## Matching a required effective electron mass within a set of crystals that contain indium

Using CP2K 2026.2 at the PBEsol level, I search 13 crystals that contain indium for an effective electron mass of 0.30 mₑ, with a tolerance of 0.02 mₑ, calculating one candidate at a time.

For each candidate, earlier calculations provide the minimum direct gap, which I list below.

```
candidate            minimum direct gap (eV)
YIn3C3 (P6_3/mmc)                      0.480
In2O3 (P-3m1)                          0.532
ScInCu2O4 (P-3m1)                      1.002
AlGaInP3 (P3m1)                        0.975
ScInSi2O7 (C2)                         3.409
Sc2AlInN4 (P2/m)                       1.470
InPbI3 (Cmcm)                          1.671
ScInN2 (R3m)                           1.310
ScAlIn2N4 (R-3m)                       1.740
Ga2InAsP2 (I-4m2)                      0.513
ScAl2InO6 (P-3m1)                      3.056
Al2GaInSbAs3 (Amm2)                    0.308
ScInN2 (C2/m)                          1.156
```

In earlier results for crystals that contain indium, candidates with a larger minimum direct gap mostly showed a larger effective electron mass. I choose the next candidate accordingly.

1. I start with ScAlIn2N4, whose effective electron mass comes out as 0.47 mₑ.
2. Since the value is too high, the next candidate should have a smaller minimum direct gap. I take AlGaInP3 (0.975 eV), which yields 0.11 mₑ.
3. A straight line through the last two results puts the target at a minimum direct gap of about 1.379 eV. Of the remaining candidates, ScInN2 (R3m) (1.310 eV) comes closest and gives 0.20 mₑ.
4. The last two results, joined by a straight line, place the target at a minimum direct gap of roughly 1.682 eV. I take InPbI3, whose minimum direct gap of 1.671 eV is closest, and obtain 0.31 mₑ.

The value agrees with 0.30 mₑ within the tolerance, so this crystal is the answer to the search.